How to search crystals that contain cobalt for a target transverse speed of sound

We have 12 crystals that contain cobalt, and we want to find one with a transverse speed of sound of 3.12 km/s, within 0.06 km/s. The transverse speed of sound is calculated with PBEsol in the unnamed code, one candidate at a time.

We already know the mean atomic mass of every candidate. It is shown in the table below.

```
candidate	structure	mean atomic mass (u)
ZrTiCo2Bi2	P-4m2	112.5
FeCo8Ni3	P-31m	58.6
CoSnPb	Ima2	128.3
MnCo3	Cu3Au type	57.9
NbCo2Ru	P4/mmm	78.0
Co2NiCuSn4	C2/m	89.4
LiScCo4Se8	F-43m	65.7
Ti2Co3Pt3	R-3m	107.2
FeCo3Ge	Cmcm	61.1
NbAlCo2	P4/mmm	59.4
CoGe	CsCl type	65.8
FeCoRuGe	F-43m	72.1
```

Earlier results for crystals that contain cobalt show that those with a higher mean atomic mass mostly have a lower transverse speed of sound. We can use this to guide our choice among the candidates.

Our first choice is Co2NiCuSn4, and the calculation gives 2.43 km/s. Too low, so next comes CoGe with a lower mean atomic mass of 65.8 u, giving 1.93 km/s. This is further from the target than before, which the rule of thumb did not predict for CoGe. Clearly, other things besides the mean atomic mass play a part. We keep searching. Since the value is too low, a crystal with a lower mean atomic mass is chosen next. This is MnCo3, with 57.9 u, and it gives 4.21 km/s. If we draw a straight line through the last two results, it reaches the target at a mean atomic mass of roughly 61.7 u. The closest remaining candidate is FeCo3Ge (61.1 u), which gives 3.13 km/s. We can stop here: this crystal meets the target of 3.12 km/s.